Finding the biaxial strain in the (10-10) plane that gives Ta4CrC5 (R-3m) a chosen volume per atom

Using PET-OMat-S in UPET 0.3.1, we look for the biaxial strain in the (10-10) plane that brings the volume per atom of Ta4CrC5 (R-3m) to 10.76 Å³, with a tolerance of 0.01 Å³. The available settings are limited to -1.5, -1, -0.5 and 0 %.

The first calculation is done at -0.5 %. It comes out at 10.69 Å³. Our current value is too low, and stretching a crystal usually gives it more volume. The search therefore moves to 0 %, which gives 10.76 Å³. The result is close enough to the target, so we are done after two runs.